# Determination of the biaxial strain in the (001) plane at which Ti5Mo2C3N4 (Cm) attains a given strain normal to the plane

Calculations with MACE-MPA-0 in MACE 0.3.16 are used to determine the biaxial strain in the (001) plane at which the strain normal to the plane of Ti5Mo2C3N4 (Cm) equals -0.94 %, within 0.20 %. It is assumed that runs are possible at -3, -1.5, +1.5 and +3 % and at no other settings.

A first run is made at -1.5 %, and a value of 1.12 % is obtained. The next setting is fixed by the observation that a crystal that is stretched in a plane usually gets thinner across it. As the present value is too high, the run is made at +1.5 %. It gives -1.01 %.

The target of -0.94 % is thus met within the tolerance, and the search is complete after two runs. By interpolation between the runs, a value of exactly -0.94 % is estimated at approximately +1.40 %.